For BaTi2PbO6 (Amm2), the lattice parameter c depends on pressure. The aim is a value of 5.583 Å, within 0.010 Å. The calculations are done with PBEsol in Quantum ESPRESSO 7.5. The settings at which a calculation may be performed are restricted to 0, 5, 10 and 20 GPa.

The search begins at 0 GPa. There the value is 5.689 Å. So far the result was too high. It is known that pressure usually shortens the lattice parameters. That pointed to 10 GPa as the next setting. The run gave 5.514 Å.

A linear estimate puts the target near 6.1 GPa. The nearest setting available is 5 GPa. There the result is 5.584 Å. The target is met within the tolerance. That ends the search after three runs.

The table below lists every run. The runs appear in the order in which they were made.

```
pressure (GPa),c (Å)
0,5.689
10,5.514
5,5.584
```